**Finding the biaxial strain in the (0001) plane that gives ZnIn5 (R32) the wanted mean nearest-neighbour distance**

For ZnIn5 (R32), we want the biaxial strain in the (0001) plane at which its mean nearest-neighbour distance equals 3.210 Å within 0.002 Å. Runs with PBEsol in VASP settle this. Calculations were possible only at -0.5, 0, +0.5 and +1 %.

The first run, at −0.5 %, gives 3.196 Å.

The value so far is too low. Since stretching a crystal usually moves its atoms apart, the next setting should lie on the side that corrects this, so we try +0.5 %, which gives 3.225 Å.

Drawing a straight line through the last two results, we expect the target at about −0.02 %. The nearest setting we can use is 0 %. It gives 3.210 Å.

The result is within the tolerance, so the search is complete after three runs in total.